The task was to set the biaxial strain in the (0001) plane so that ScAl3C3 (P6_3/mmc) had a density of 3.246 g/cm³, within 0.007 g/cm³. Calculations with PET-OMAD-S in UPET answered it. The answer had to come from runs at 0, +0.75, +1.5 and +2.25 %. Those were the only settings allowed.

First we tried 0 %. That gave 3.338 g/cm³. Stretching a crystal usually lowers its density. The value so far was too high, so this fixed the side to search. We ran +1.5 % and obtained 3.262 g/cm³. Still short of the target, but in the right direction. We continued to +2.25 %, which gave 3.225 g/cm³. The search ended without a match. +1.5 % and +2.25 % sat next to each other, and the target of 3.246 g/cm³ lay between their results. Both missed the tolerance. +1.5 % was closer and gave 3.262 g/cm³. Straight-line interpolation placed the target near +1.82 %.

All runs described above are collected here, in the order in which they were done.

| strain (%) | density (g/cm³) |
|---|---|
| 0 | 3.338 |
| 1.5 | 3.262 |
| 2.25 | 3.225 |